Finding the pressure that gives Sc2BeP2S (P-6m2) a chosen volume per atom

For Sc2BeP2S (P-6m2), the task is to find the pressure at which the volume per atom equals 19.844 Å³ to within 0.100 Å³. The runs below are PET-MAD-S 1.6+D3(BJ) calculations done in UPET 0.3.1. Keep in mind that the settings are fixed in advance. Only 0, 1.5, 3 and 6 GPa can be used.

The first run, at 6 GPa, gives 19.410 Å³.

To correct a value that is too low, we use the fact that pressure lowers the volume per atom. This leads to 3 GPa, and the run gives 20.140 Å³. The target 19.844 Å³ lies between the results for 3 GPa and 6 GPa, which are neighbouring settings, but neither result is within the tolerance. The closest is 3 GPa, with 20.140 Å³. A straight line between the two results reaches the target at about 4.2 GPa.